We determine at what pressure the volume per atom of ZrNb5N6 (R32) comes to 10.974 Å³ within a tolerance of 0.010 Å³. The calculations are carried out with r2SCAN in VASP 6.6.1. Within the present set of calculations, the setting can take only the values 0, 1.5, 3 and 6 GPa, and values in between are not accessible.

The search opens with a run at 1.5 GPa, which gives 11.022 Å³. As the current result is too high and pressure lowers the volume per atom, the search continues on the side this indicates, with 6 GPa. That run gives 10.874 Å³. A linear estimate based on the two latest runs puts the target near 3.0 GPa. Running at 3 GPa, the nearest available setting, we obtain 10.972 Å³. With this value inside the tolerance, the search is complete after three runs.